### Finding the biaxial strain in the (001) plane that gives BaSrZr2O6 (P4/mmm) a chosen band gap

We look for the biaxial strain in the (001) plane at which the band gap of BaSrZr2O6 (P4/mmm) reaches 3.012 eV within 0.010 eV, and answer this with PBEsol calculations in GPAW. The available settings are 0, +1.2, +2.4 and +3.6 %, and no others.

At +3.6 %, the first run yields 2.922 eV. A first result below the target at the outermost setting leaves only one direction open. The search therefore turns to +1.2 % and finds 3.095 eV. A straight line through the last two runs reaches the target at about +2.4 %. The nearest available setting is +2.4 %, and it gives 3.006 eV. With this value inside the tolerance, no further run is needed.